We searched among 11 sheets that contain tellurium for one with an interlayer binding energy of 0.620 J/m², within 0.010 J/m², calculating the interlayer binding energy of one candidate at a time with PBE+D3(BJ) in GPAW. The layer spacing of each candidate was already known from earlier calculations and is listed below.

```
candidate                           form  layer spacing (Å)
InSbTeSe2           parallel, Te over Se            10.3739
ZrTe2      parallel, Te over a deeper Te             6.5884
TaTeS              turned 180°, S over S             6.3345
NbTeSe              parallel, Se over Te             7.0608
VTeSe         parallel, Se over a hollow             6.4202
GaInTe2       parallel, Te over a hollow             8.4786
HfTeS                parallel, S over Hf             6.4675
InTe             turned 180°, Te over In             8.7884
MoTeSe           turned 180°, Se over Mo             6.6036
WTeSe             turned 180°, Te over W             6.6332
GaInTeSe   turned 180°, Te over a hollow             8.2386
```

The choice was guided by earlier results for sheets that contain tellurium: among them, a larger layer spacing mostly came with a lower interlayer binding energy. We began with WTeSe and obtained 0.600 J/m². The last value fell short of the target, so HfTeS, with its smaller layer spacing of 6.4675 Å, was calculated next, giving 0.428 J/m². The rule of thumb failed for HfTeS, whose result moved away from the target. Since layer spacing evidently did not settle the matter alone, we carried on. Since the value was below the target, the search moved to a smaller layer spacing with TaTeS, at 6.3345 Å, which gave 0.622 J/m². With the value inside the tolerance around the target of 0.620 J/m², this crystal was the answer, found after three runs.